At which biaxial strain in the (010) plane does the volume per atom of YScAl2N4 (P2/m) come to 10.19 Å³, within 0.02 Å³? Calculations with SevenNet-0+D3(BJ) in SevenNet 0.13.0 give the answer. Results can be looked up for the settings -4.5, -3, -1.5 and 0 %, but not for any intermediate setting.

At 0 %, the first run gives 10.67 Å³. Given that the value is too high and that stretching a crystal usually gives it more volume, the appropriate next setting is −1.5 %. It yields 10.50 Å³. Drawing a straight line through the last two results, we expect the target at about −4.2 %. The run at −4.5 %, the nearest setting we can use, gives 10.18 Å³. Since this is within the tolerance, the search is complete.